On the biaxial strain in the (001) plane required for a given density of AuCl3 (P2_1/c)

Calculations with rev-vdW-DF2, performed in Quantum ESPRESSO 7.5, are used to determine the biaxial strain in the (001) plane at which AuCl3 (P2_1/c) attains a density of 4.75 g/cm³, to within 0.01 g/cm³. The set of settings at which calculations were possible is limited to 0, +0.75, +1.5 and +2.25 %.

The starting point is 0 %, for which the calculation returns 4.78 g/cm³.

The search has so far produced a value that is too high. As stretching a crystal usually lowers its density, the next run is made at +0.75 %, which returns 4.75 g/cm³. With this result inside the tolerance, the search is complete after two runs.